The goal is a crystal with a Young's modulus of 225 GPa, within 10 GPa, from a pool of 12 crystals that contain vanadium. Calculations with PET-OMat-S, run in UPET 0.3.1, check the candidates one by one.

Earlier calculations give the formation energy of each candidate, as listed below.

```
candidate   structure  formation energy (eV/atom)
V6As5P          P-62m                      -0.510
V4Si7Ge            C2                      -0.429
Ti2VCN2        I4/mmm                      -1.319
TaVCo2         P4/mmm                      -0.136
Ti2V2PdSi3         Pm                      -0.471
VHI          P6_3/mmc                       0.075
HfVN2           P-3m1                      -1.151
Ti2V2Si3Ge       Fmm2                      -0.376
Zr2Ti2VN5        Immm                      -1.579
Ti2VNiSi4          Pm                      -0.450
Zr2VC3           Immm                      -0.645
VNi2PtSi4          Pm                      -0.310
```

Within crystals that contain vanadium, earlier results link a higher formation energy to a lower Young's modulus in most cases. That link steers the choice. For VNi2PtSi4, the first candidate, the result is 127 GPa. The value is below the target, so the next choice is V6As5P, with a lower formation energy of -0.510 eV/atom, and it gives 221 GPa. This crystal meets the target, and the search stops here.